Calculations with PET-OMat-S+D3(BJ) in UPET are used to determine the biaxial strain in the (0001) plane at which the mean nearest-neighbour distance of In8P3N5 (P3m1) equals 2.274 Å, within 0.001 Å. Calculations can be carried out at the following settings only: -3, -1.5, 0, +1.5 and +3 %.

A first run is made at 0 %, and a value of 2.271 Å is obtained. It is known that stretching a crystal usually moves its atoms apart. With the current value too low, the setting is therefore moved to +3 %, and 2.278 Å is obtained.

The linear estimate from the last two runs is about +1.3 %. Since +1.5 % is the nearest available setting, it is chosen, and it gives 2.274 Å. This value is accepted, as it lies within the tolerance of the target.